### Search for the pressure at which H4CSN2 (Pnma) reaches a given lattice parameter c

Goal: a lattice parameter c of 5.247 Å for H4CSN2 (Pnma), within 0.008 Å, by varying the pressure. All runs use rVV10 in the unnamed plane-wave code. The available settings are 0, 2, 4, 6 and 8 GPa. Runs at other settings are not possible.

Starting at 8 GPa, the result is 5.201 Å. The value is too low, and pressure usually shortens the lattice parameters. The next setting is therefore 6 GPa, with a result of 5.225 Å.

The last two runs give a linear estimate of about 4.2 GPa, so the next run is at 4 GPa, the nearest available setting. It gives 5.252 Å. With this result inside the tolerance, the search for 5.247 Å is complete.

All runs from the steps above are collected here in the order of execution.

| pressure (GPa) | c (Å) |
|---|---|
| 8 | 5.201 |
| 6 | 5.225 |
| 4 | 5.252 |